The question is which of 11 crystals that contain zinc reaches a band gap of 1.2 eV, within 0.1 eV. Candidates are calculated one after another using r2SCAN+rVV10 in the unnamed code.

Candidates with their known mean atomic mass:

```
candidate         structure  mean atomic mass (u)
ZnSe            zinc blende                  72.2
ZnS                    P3m1                  48.7
ZnO                P6_3/mmc                  40.7
ZnF2             CdCl2 type                  34.5
ZnSnP2                I-42d                  61.5
KZnF3      cubic perovskite                  32.3
ZnSnN2               Pna2_1                  53.0
ZnSe2                  Pa-3                  74.4
ZnSiN2               Pna2_1                  30.4
ZnS             zinc blende                  48.7
ZnS                     R3m                  48.7
```

The choice follows earlier results for crystals that contain zinc: those with a higher mean atomic mass mostly have a smaller band gap.

The first candidate is ZnSe. Its band gap comes out as 1.9 eV. Since the value is too high, ZnSe2 is tried next for its higher mean atomic mass of 74.4 u. It gives 1.2 eV. This is the crystal sought, and the search ends.